The aim is to find the strain along [0001] under uniaxial stress at which ZnCoO3 (R-3) has a uniaxial stress of 1.935 GPa, to within 0.200 GPa. Calculations were carried out with PBEsol in Quantum ESPRESSO 7.5. Only the following settings can be computed: -1, -0.5, +0.5 and +1 %.

Starting at +0.5 %, the calculation returns 0.937 GPa.

The result up to this point is too low. Given that more stretching needs more tensile stress, the setting +1 % is taken next, and it gives 1.821 GPa.

This result is close enough to the target, within the stated tolerance, and the search ends at this point.